Finding the wanted minimum direct gap among crystals of space group R3m

The task is to find, among 12 crystals of space group R3m, a crystal with a minimum direct gap of 0.47 eV, to within 0.05 eV. Each candidate is calculated separately with optB86b-vdW in VASP.

The table below lists the volume per atom of each candidate from earlier calculations.

| candidate | volume per atom (Å³) |
|---|---|
| Cs4CdAsP | 45.34 |
| InBiTeSe2 | 29.27 |
| InS | 26.47 |
| WTeS | 21.22 |
| InSe | 29.69 |
| Al2TeSe | 28.07 |
| MoTeS | 21.02 |
| Ge2TeS | 23.77 |
| InTe | 35.90 |
| Bi4Te3S3 | 29.96 |
| MoSe2 | 20.49 |
| AlInAs2 | 25.96 |

Earlier results for crystals of space group R3m suggest a rule. Those with a larger volume per atom mostly show a smaller minimum direct gap, and this steers the choice.

The first candidate is Al2TeSe. Its minimum direct gap comes out as 1.25 eV. The result exceeds the target. We pick a crystal with a larger volume per atom, InTe at 35.90 Å³, and obtain 0.15 eV. Since the value is below the target, the next choice is Bi4Te3S3, whose volume per atom is smaller at 29.96 Å³. The result is 0.32 eV. We need a higher value and therefore a smaller volume per atom. The next candidate, InBiTeSe2 (29.27 Å³), yields 0.49 eV. With this result the target of 0.47 eV is met, and the search among the crystals is complete.